**Finding the biaxial strain in the (0001) plane at which In6SbAs2P3 (P31m) reaches a target strain normal to the plane**

We sought the biaxial strain in the (0001) plane at which the strain normal to the plane of In6SbAs2P3 (P31m) reaches -1.15 %, within 0.10 %, using PET-MAD-S 1.6 calculations in UPET. Within this study, runs can be made at -2, -1, +1 and +2 % and at no other setting.

A first calculation at +1 % results in -0.54 %.

At this stage the result was too high. It is known that a crystal that is stretched in a plane usually gets thinner across it, so +2 % was chosen next, giving -1.08 %. Since this result is within the tolerance, no further runs were needed. In total, the search took two runs.